### Choice of biaxial strain in the (001) plane for a set volume per atom of NiW (P4/mmm)

This entry seeks the biaxial strain in the (001) plane at which NiW (P4/mmm) has a volume per atom of 13.09 Å³. A deviation of 0.01 Å³ is accepted. The runs use PET-OMat-S in UPET 0.3.1. Runs are available only at the following settings: -3.6, -2.4, -1.2 and 0 %.

A first calculation at 0 % yields 13.37 Å³. It is known that stretching a crystal usually gives it more volume. The value reached so far is too high. The next run therefore uses -1.2 %. Its result is 13.25 Å³.

Drawing a straight line through the last two results gives about -2.8 %. The closest setting available is -2.4 %. It yields 13.19 Å³. By a linear estimate, the target lies near -4.4 %. The next run uses -3.6 %, which is nearest. It gives 13.09 Å³. The tolerance is met. The search is complete after four runs.